Question: what biaxial strain in the (0001) plane gives GaIn3Te2Se2 (P3m1) a strain normal to the plane of 0.280 %, within 0.060 %? The runs below use PBE+D3(BJ) as implemented in VASP 6.6.1. Runs are available at -1, -0.5, +0.5 and +1 % and at no other settings.

I start at +1 % and obtain -0.586 %. My current result is too low, and a crystal that is stretched in a plane usually gets thinner across it. I therefore chose +0.5 % and obtained -0.294 %. A linear estimate from the two latest runs gives about -0.48 %. The closest setting I can use is -0.5 %. It gives 0.301 %. This result lies within the tolerance of the target, and I stop after three runs.